# Screening of crystals that contain cobalt by degree of spin polarisation near the Fermi level

To find a degree of spin polarisation near the Fermi level of 33.60 % within 2.00 % among 10 crystals that contain cobalt, the candidates are calculated one by one with optB88-vdW in SIESTA 5.4.2.

Earlier calculations provide the volume per atom for all candidates. These values are collected below.

```
candidate  structure  volume per atom (Å³)
CoAg2Au         Pmm2                16.179
CoCuSe2        P-4m2                19.938
CoNiCu          Imm2                11.161
Ca2CoAg       P4/mmm                21.709
ZnCoSe2        P-4m2                21.970
CoH2O2         P-3m1                 7.748
CoNi2Sn      Heusler                13.356
CoCu            P3m1                11.310
Y2CoAg        P4/mmm                20.902
TiCo2Ni       P4/mmm                11.565
```

Among crystals that contain cobalt, a larger volume per atom mostly goes with a smaller value of degree of spin polarisation near the Fermi level, according to earlier results. The search makes use of this.

The calculation for CoAg2Au, taken first, yields 73.54 %. Because the result is too high, ZnCoSe2 is calculated next. Its volume per atom of 21.970 Å³ is larger, and it yields 21.00 %. A linear estimate from the last two results puts the target near a volume per atom of 20.581 Å³. The nearest remaining candidate is Y2CoAg (20.902 Å³), which yields 3.11 %. The calculation for Y2CoAg did not bring the result closer to the target, which shows that factors other than the volume per atom play a part. The search goes on. Because the result is too low, CoCuSe2 is calculated next. Its volume per atom of 19.938 Å³ is smaller, and it yields 32.50 %. This is the crystal that was looked for, and the search ends.